### Searching over the share of Sn replaced by Sb for a wanted volume per atom in InAuSn (Amm2)

At which share of Sn replaced by Sb does the volume per atom of InAuSn (Amm2) reach 24.53 Å³, within 0.03 Å³? Calculations with PBEsol in VASP 6.6.1 should answer this. The available settings are 0, 25, 50, 75 and 100 %, and no others.

A first run at 50 % comes out at 24.32 Å³. The value is below the target. To see which way the setting acts, we try 75 % and get 24.45 Å³. Drawing a straight line through the last two results gives roughly 90 %. The nearest setting we can use is 100 %, and it gives 24.54 Å³. This meets the target, and we stop.